The aim is a crystal with a maximum zone-centre phonon frequency without LO shift of 298.01 cm⁻¹, within 20.00 cm⁻¹, chosen from 11 crystals of four elements. Candidates are calculated one by one with PBE in VASP. The table below lists the bulk modulus of every candidate, taken from earlier calculations.

| candidate | structure | bulk modulus (GPa) |
|---|---|---|
| Na2TaNbO6 | Fm-3m | 188.21 |
| Zn5TeSe3S | Imm2 | 55.74 |
| Sr6BiSbN2 | Fm-3m | 44.70 |
| Sr2TiPbO6 | Fm-3m | 138.01 |
| AlInCu2O4 | C2/m | 138.97 |
| K2Sn2SbAs | P3m1 | 22.48 |
| SrHfAl2O6 | P4/mmm | 193.98 |
| Al4SbAs2P | P-42m | 64.94 |
| YSc2AlN4 | P4/mmm | 178.77 |
| HfAl2PbO6 | P4/mmm | 193.42 |
| YSc2In2N5 | I4mm | 169.48 |

Earlier results tell me that, for crystals of four elements, the maximum zone-centre phonon frequency without LO shift mostly follows the bulk modulus. This guides which candidate I try next.

Starting with Na2TaNbO6, I get 928.42 cm⁻¹. Too high, then. I move to K2Sn2SbAs, whose bulk modulus is lower at 22.48 GPa, and get 191.27 cm⁻¹. From a linear estimate based on the last two results, the target should lie near a bulk modulus of 46.48 GPa. The closest remaining candidate is Sr6BiSbN2 (44.70 GPa). It gives 367.28 cm⁻¹. This is where the search ends without a match. The rule and the results both point to a bulk modulus between 22.48 GPa and 44.70 GPa, and no untried candidate has one there. The nearest result belongs to Sr6BiSbN2, at 367.28 cm⁻¹.